Searching crystals of space group P-3m1 that contain sulfur for a wanted formation energy

Here we have 10 crystals of space group P-3m1 that contain sulfur, and we look for one with a formation energy of -0.878 eV/atom, within 0.040 eV/atom. The formation energy is calculated for one candidate at a time with vdW-DF-C09 in SIESTA. Before we start, it helps to look at the mean nearest-neighbour distance of each candidate. These values come from earlier calculations:

<table>
<tr><th>candidate</th><th>mean nearest-neighbour distance (Å)</th></tr>
<tr><td>CdAg2S2</td><td>2.647</td></tr>
<tr><td>Zn2Al2S5</td><td>2.426</td></tr>
<tr><td>Zn2Ga2S5</td><td>2.441</td></tr>
<tr><td>BaAg2S2</td><td>2.724</td></tr>
<tr><td>Sc2Zn2S5</td><td>2.489</td></tr>
<tr><td>Al2Ge2S5</td><td>2.523</td></tr>
<tr><td>Zn2In2S5</td><td>2.530</td></tr>
<tr><td>Ag2PbS2</td><td>2.693</td></tr>
<tr><td>NbSn3S8</td><td>2.539</td></tr>
<tr><td>Ti2Se3S</td><td>2.505</td></tr>
</table>

For crystals of space group P-3m1 that contain sulfur, a larger mean nearest-neighbour distance mostly goes with a higher formation energy, as earlier results show. That helps us decide which candidate to try. We start with CdAg2S2. Its formation energy comes out as -0.363 eV/atom. The value is above the target. We move to a smaller mean nearest-neighbour distance and pick Al2Ge2S5, with 2.523 Å, which gives -0.890 eV/atom. We have found our crystal, so the search is finished.